# Searching crystals of space group Cc that contain sulfur for a target effective electron mass

We want to find, among 11 crystals of space group Cc that contain sulfur, one with an effective electron mass of 0.682 mₑ, give or take 0.060 mₑ. Candidates are calculated one after another with PBE in VASP 6.6.1. The band gap of each candidate is already known from earlier calculations and is listed below.

| candidate | band gap (eV) |
|---|---|
| MgAgAsS3 | 2.041 |
| SiGeSnS6 | 1.665 |
| BaLiB3S6 | 2.803 |
| Au2SiS3 | 1.513 |
| Cd3TeSeS | 0.538 |
| AlAgSeS | 1.456 |
| AlGaS3 | 2.095 |
| GaCuSeS | 0.353 |
| AgHgAsS3 | 1.193 |
| Au2PbS3 | 0.351 |
| SrLiB3S6 | 2.889 |

The choice is guided by earlier results for crystals of space group Cc that contain sulfur, in which candidates with a larger band gap mostly have a larger effective electron mass.

A first calculation, for AlAgSeS, yields an effective electron mass of 0.170 mₑ.

This is below the target, so we move to a crystal with a larger band gap, namely AlGaS3 (2.095 eV), which gives 0.311 mₑ.

The result is too low. Choosing a larger band gap, we take BaLiB3S6, whose band gap is 2.803 eV, and get 1.581 mₑ.

Outcome: no match. The band gap being sought should lie between 2.095 eV and 2.803 eV, judging by the results and the rule behind the search, yet no untried candidate has a band gap in that interval. The best we managed was 0.311 mₑ, for AlGaS3.